This entry determines the shear strain between [0001] and [11-20] at which Bi3Sb5 (R3m) attains a mean nearest-neighbour distance of 2.9772 Å, within a tolerance of 0.0005 Å. The calculations use PBE and were run in VASP 6.6.1. The available settings are restricted to 0, +2.25, +4.5 and +6.75 %, and no intermediate values can be computed.

Starting at 0 %, one obtains 2.9838 Å. The first run used a setting at one end of the available range, and its result was too high. Only settings on one side therefore remain, and the next run uses +4.5 %, which gives 2.9775 Å. The deviation from the target is within the tolerance, and the search ends here.